The search covers 10 crystals that contain oxygen. Sought: a maximum zone-centre phonon frequency without LO shift of 712.46 cm⁻¹ within 20.00 cm⁻¹, calculated with SevenNet-l3i5 in SevenNet 0.13.0, one candidate per run. Candidates and their mean nearest-neighbour distance from prior calculations:

```
candidate  structure  mean nearest-neighbour distance (Å)
TiTa2RuO8       P2/m                                1.986
Bi4PIO4         C2/m                                2.427
Sr2HfRuO6       I4/m                                2.144
ScMnBi2O6         R3                                2.104
Ba2TaRuO6     P4/mmm                                2.174
BaTaPO2       P4/mmm                                2.345
KCaZrTaO6      F-43m                                2.187
LaYAl2O6      P2_1/c                                1.866
ScInCd3O6        R3m                                2.182
LuTaO4          Pnc2                                1.969
```

Guide for the search: in crystals that contain oxygen, earlier results pair a larger mean nearest-neighbour distance mostly with a lower maximum zone-centre phonon frequency without LO shift.

For ScMnBi2O6, calculated first, the result is 586.18 cm⁻¹. A smaller mean nearest-neighbour distance should raise the result. Candidate TiTa2RuO8 (1.986 Å) gives 715.97 cm⁻¹. This crystal meets the target within tolerance, found after two runs. End of search.